Among 12 crystals that contain aluminium, the one with a formation energy of -0.75 eV/atom, within 0.10 eV/atom, is sought. The formation energy is calculated for one candidate at a time with r2SCAN in VASP. Earlier calculations provide the mean nearest-neighbour distance of every candidate, as summarised in the table below.

| candidate | structure | mean nearest-neighbour distance (Å) |
|---|---|---|
| TaAlSiC | R3m | 2.2435 |
| AlGa4As5 | R3m | 2.4533 |
| TaAl2N3O | Immm | 1.8473 |
| Al4AsP3 | P-43m | 2.3849 |
| Al4Ni2Ru2Mo | P3m1 | 2.4062 |
| Nb3AlAgMo3 | Pmm2 | 2.5585 |
| AlGaSe2 | I4/mcm | 2.5749 |
| AlCuHg2Se4 | I-4 | 2.4783 |
| TaAlO4 | P-4m2 | 1.9041 |
| LaY2AlO6 | R3 | 2.0613 |
| Al5Cu4Au | Cm | 2.4644 |
| AlCoAg | half-Heusler | 2.5669 |

For crystals that contain aluminium, a larger mean nearest-neighbour distance has been found in earlier results to go mostly with a higher formation energy, and the selection was guided accordingly.

A first calculation is performed for TaAlO4 and yields a formation energy of -3.01 eV/atom.

This result is too low, so a crystal with a larger mean nearest-neighbour distance is taken next: Al4AsP3, with a mean nearest-neighbour distance of 2.3849 Å. It gives -0.71 eV/atom.

This crystal is thus the one sought, and no further candidates were calculated. In total, two runs were made.